## Setting the band gap of BP (zinc blende) by varying the strain along [111] under uniaxial stress

The task is to find the strain along [111] under uniaxial stress at which BP (zinc blende) has a band gap of 1.16 eV, to within 0.01 eV. Each run uses PBE+D3(BJ) in VASP 6.6.1. Runs can only be done at -1.5, -1, -0.5 and 0 %. Nothing in between is available.

A first run at 0 % gives a value of 1.21 eV. With the first run at an extreme setting giving too high a value, there was only one way to go, and −1 % was run next, giving 1.12 eV.

Joining the last two results by a straight line gives about −0.56 % for the target. At −0.5 %, the nearest setting, the result is 1.16 eV. This lies within the tolerance, and the search ends.